I wanted to find the biaxial strain in the (0001) plane at which Zn2GeSnO6 (R3) has a minimum direct gap of 1.11 eV, give or take 0.01 eV, and used PBE in VASP 6.6.1 to get there. My runs are limited to 0, +1, +2 and +3 %, with nothing in between.

At 0 % the first calculation gives 1.18 eV. With the first run placed at one end of the range of settings and its result too high, all remaining candidates lie on a single side. Among them, +1 % comes next, and it gives 1.11 eV. That falls inside the tolerance, and the search took two runs in total.